Which biaxial strain in the (010) plane gives Li5BrCl4 (Immm) the wanted minimum direct gap

At which biaxial strain in the (010) plane does the minimum direct gap of Li5BrCl4 (Immm) come to 6.72 eV, within 0.01 eV? This was answered with HSE06@PBE calculations in GPAW 26.7.0. All structures were taken from prior relaxations with PBEsol. Runs were possible only at -1.2, 0, +1.2 and +2.4 %.

The search started at +1.2 %, which gave 6.79 eV. The value was above the target. With a single run the direction was unknown, so a second run followed at -1.2 %, giving 6.92 eV.

A linear estimate from the last two runs put the target near +2.5 %. The run at +2.4 %, the closest setting available, gave 6.72 eV. This was within the tolerance, and the search for 6.72 eV ended after three runs.